There are 12 crystals that contain oxygen to choose from. We want one with a band gap of 3.737 eV, give or take 0.100 eV. We calculate one candidate at a time with LDA in GPAW with local orbitals. The structures used here come from an earlier relaxation with PBEsol. The table below gives the known mean atomic mass of every candidate.

| candidate | mean atomic mass (u) |
|---|---|
| NaNO3 (R-3c) | 17.00 |
| Ge3SnO8 (C2/m) | 38.72 |
| HfSiO4 (Cmmm) | 45.10 |
| HfGeO4 (Cmmm) | 52.52 |
| LiIO3 (P6_3) | 36.37 |
| AgReO4 (I4_1/a) | 59.68 |
| Cd2SiGeO6 (R3) | 42.15 |
| SnSiO4 (Cmmm) | 35.13 |
| ZrSi2O6 (C222) | 27.04 |
| GaPO4 (I-4) | 27.45 |
| SiGeN2O (Cm) | 28.95 |
| HfCdO3 (Cm) | 67.78 |

I used a trend from earlier results for crystals that contain oxygen. In these, a higher mean atomic mass mostly comes with a smaller band gap. For Cd2SiGeO6, the first candidate, we get 1.912 eV. This is too low. So we pick a crystal with a lower mean atomic mass: GaPO4, with 27.45 u. It gives 4.957 eV. From the last two results, a straight line suggests a mean atomic mass near 33.34 u. We take SnSiO4, whose mean atomic mass is 35.13 u. The result is 1.829 eV. The last two results give a linear estimate of about 30.45 u for the mean atomic mass. Among those left, SiGeN2O is nearest, at 28.95 u. It gives 3.785 eV. This is within the tolerance of the target. So this is the crystal we were looking for.